Which of 13 crystals that contain zirconium has a mean nearest-neighbour distance of 2.604 Å, within 0.020 Å? The mean nearest-neighbour distance is calculated with MACE-MPA-0 in MACE 0.3.16, one candidate at a time.

Already available for every candidate is its mean atomic mass:

| candidate | structure | mean atomic mass (u) |
|---|---|---|
| ZrWSi2 | Pmmm | 83 |
| Zr4CuAg | C2/m | 89 |
| BaCaZrNbO6 | Cm | 46 |
| LiLaZrHfO6 | I-4 | 51 |
| Zr2HfN3 | P2_1/m | 67 |
| ZrHfGe2O8 | P-4m2 | 45 |
| ZrHfSiC | Pmc2_1 | 77 |
| ZrHfCoP | Pm | 90 |
| ZrTaN2 | P-6 | 75 |
| Zr3HfO8 | P1 | 48 |
| ZrHfTi2Se8 | Pmm2 | 83 |
| Zr2TiWSi4 | Pmm2 | 66 |
| BaZr2PbO6 | P4/mmm | 62 |

The mean atomic mass serves as a guide here, since earlier results for crystals that contain zirconium show that a higher mean atomic mass mostly comes with a larger mean nearest-neighbour distance.

The first candidate is Zr2HfN3, with a mean nearest-neighbour distance of 2.258 Å. Since that is too low, Zr4CuAg, with a higher mean atomic mass of 89 u, is next. Result: 2.926 Å. Linear estimate: mean atomic mass ≈ 78 u. Closest remaining candidate: ZrHfSiC, at 77 u. Result: 2.308 Å. The value falls short of the target, so the next candidate has a higher mean atomic mass. ZrWSi2, at 83 u, gives 2.615 Å. It meets the target 2.604 Å, and the search ends with this crystal.